At which strain along [111] under uniaxial stress does AlB3P4 (P-43m) have a minimum direct gap of 1.076 eV, within 0.005 eV? The calculations below, done with r2SCAN in Quantum ESPRESSO, answer this. Structure relaxation was done earlier, with PBEsol. Settings other than 0, +0.5, +1 and +1.5 % cannot be run.

Run one, at 0 %: 1.100 eV. With the first run at the limit of the range giving a value that was too high, every remaining setting lies on one side of it. Next in line was +1 %, which gave 1.042 eV. From a straight line through the last two points, the target falls at about +0.41 %. At +0.5 %, the nearest setting, the result is 1.076 eV. This lies within the tolerance of the target, which ends the search.

The table lists every run from the steps above, in order.

<table>
<tr><th>strain (%)</th><th>minimum direct gap (eV)</th></tr>
<tr><td>0</td><td>1.100</td></tr>
<tr><td>1</td><td>1.042</td></tr>
<tr><td>0.5</td><td>1.076</td></tr>
</table>